## Locating a desired effective hole mass among crystals that contain silver

Among 12 crystals that contain silver, we searched for one with an effective hole mass of 0.25 mₑ, within 0.03 mₑ, calculating the effective hole mass with r2SCAN in the unnamed code for one candidate at a time.

Values of the minimum direct gap from earlier calculations were available for all candidates and are given below.

| candidate | minimum direct gap (eV) |
|---|---|
| ThCuAgS3 (Cmcm) | 2.1 |
| NaLiIn4Ag2S8 (C2) | 1.6 |
| ZnAg2SiSe2S2 (C2) | 1.4 |
| Sc3AgAs2Se2 (P-4m2) | 1.7 |
| CdAg2SiS4 (I-42m) | 1.6 |
| MgAg2SnSe4 (I-42m) | 0.5 |
| BeAg2SnSe4 (I-4) | 0.9 |
| ScAlAg2O4 (P-3m1) | 2.8 |
| CaAg2O2 (I4_1/amd) | 1.7 |
| MgAg2SnTe3S (Cc) | 0.4 |
| In2Ag2IBr2Cl (P4mm) | 2.0 |
| CuAgBr2 (P3m1) | 0.7 |

Candidates were chosen according to earlier findings for crystals that contain silver, in which a larger minimum direct gap mostly accompanied a larger effective hole mass.

1. For CdAg2SiS4, calculated first, the effective hole mass came out as 0.97 mₑ.
2. To lower the result, we selected MgAg2SnSe4, whose minimum direct gap of 0.5 eV was smaller, and obtained 0.24 mₑ.

The candidate MgAg2SnSe4 met the target of 0.25 mₑ with 0.24 mₑ, after two runs.